To find the biaxial strain in the (0001) plane at which W3MoS8 (R3m) has a volume per atom of 16.92 Å³ (within 0.03 Å³), I ran a series of PBE+D3(BJ) calculations with VASP 6.6.1. Runs are only possible at -2.25, -1.5, -0.75 and 0 %, so the answer has to come from one of those settings.

The first run, at 0 %, gives 17.32 Å³. At this point the result is too high. We know that stretching a crystal usually gives it more volume, so the search moves to -0.75 %, and that run gives 17.13 Å³.

A linear estimate from the last two results points to roughly -1.58 %. Running at -1.5 %, the nearest setting to that, gives 16.93 Å³. The result is within the tolerance, which ends the search after three runs.